**Dependence of the volume per atom of RuGe (P2_13) on biaxial strain in the (001) plane**

For RuGe (P2_13), the aim is a volume per atom of 14.37 Å³ within 0.02 Å³, reached by varying the biaxial strain in the (001) plane. The runs use MACE-MPA-0+D3(BJ) in MACE. Runs can be carried out at -1.5, -0.75, 0, +0.75 and +1.5 %, and at no other setting.

The opening run is made at −0.75 % and gives 14.07 Å³.

It is known that stretching a crystal usually gives it more volume. As the result so far is too low, the search moves to +0.75 %, where the value is 14.27 Å³.

A straight line through the last two runs reaches the target at about +1.50 %. The nearest available setting is +1.5 %, which gives 14.38 Å³.

The run at +1.5 % gives 14.38 Å³, which meets the target of 14.37 Å³. The search required three runs.